Screening crystals that contain nickel by volume per atom

Among 11 crystals that contain nickel, I looked for one with a volume per atom of 13.45 Å³, within 0.20 Å³, calculating one at a time with SevenNet-l3i5 in SevenNet.

Below is the mean atomic mass of each candidate, which was known beforehand.

| candidate | structure | mean atomic mass (u) |
|---|---|---|
| Ni3PdPt2Si3 | Amm2 | 84.1 |
| Al2Co3Ni3 | P-6m2 | 50.9 |
| MnIn4Ni8Re3 | Pm-3m | 96.4 |
| FeNiB2 | Pmc2_1 | 34.0 |
| FeCoNi2B4 | Pm | 34.4 |
| MnFe3CoNi3 | Pmm2 | 57.2 |
| FeCoNiPt | Pmmm | 92.1 |
| NiPd3Pt2Si3 | Amm2 | 94.7 |
| Ni3Pt2MoSi6 | P4mm | 69.2 |
| NiF3 | R-3c | 28.9 |
| CdNiSb4 | P2_1/c | 109.7 |

The guide here was a trend from earlier results for crystals that contain nickel, in which a higher mean atomic mass mostly comes with a larger volume per atom.

First up was Ni3Pt2MoSi6, with a result of 13.24 Å³.

Since the result was too low, I moved to a crystal with a higher mean atomic mass, Ni3PdPt2Si3 (84.1 u), and got 13.35 Å³.

Since this is within the tolerance, this crystal is the answer, found after two runs.